### Finding the right biaxial strain in the (100) plane for the mean nearest-neighbour distance of LaLuAl2O6 (Imm2)

The mean nearest-neighbour distance of LaLuAl2O6 (Imm2) should come to 1.962 Å, within 0.001 Å. The question is which biaxial strain in the (100) plane achieves this, and PBEsol calculations in VASP 6.6.1 settle it. The calculations could be run only at -1.5, -1, -0.5 and 0 %.

At 0 %, the first calculation yields 1.973 Å. The value stands too high at this point. Because stretching a crystal usually moves its atoms apart, the right move is clear. The search goes to -0.5 %. There it finds 1.968 Å. Drawing a straight line through the last two results points to about -1.10 %. The closest setting we can use is -1 %. It gives 1.962 Å. It lies within the tolerance of the target. No further run is needed.